Matching a chosen band gap within a set of crystals that contain aluminium

We calculate the band gap of 12 crystals that contain aluminium with PBE0@PBE in GPAW, one candidate at a time, until one comes within 0.20 eV of 5.25 eV. Before these calculations, the crystal structures had been relaxed with PBEsol. We already have the mean atomic mass of all candidates. Here it is:

\begin{tabular}{lr}
\hline
candidate & mean atomic mass (u) \\
\hline
MgZrAl2O6 (P4/mmm) & 26.5 \\
Al2Ga4As5P (Cm) & 61.5 \\
Al4GaP5 (Cm) & 33.3 \\
Mg2Al3GaO8 (Cm) & 23.4 \\
Ca2AlSbO6 (Fm-3m) & 32.5 \\
AlGaInN3 (P3m1) & 42.3 \\
AlIn2AsP2 (Imm2) & 65.6 \\
Al5InAs4P2 (Pmm2) & 50.9 \\
Al8Sb4AsP3 (R3m) & 54.4 \\
AlGaIn2Te6 (P1) & 109.2 \\
AlPO4 (P2\_1) & 20.3 \\
AlInO3 (P6\_3/mmc) & 38.0 \\
\hline
\end{tabular}

Earlier results for crystals that contain aluminium show that those with a higher mean atomic mass mostly have a smaller band gap. This guides which candidate to try next.

First up is AlInO3. The calculation gives a band gap of 4.73 eV. The result is below the target. Next is Ca2AlSbO6, whose mean atomic mass is lower at 32.5 u, and it comes out at 5.30 eV. That matches 5.25 eV within the tolerance, so this crystal is the one, found after two runs.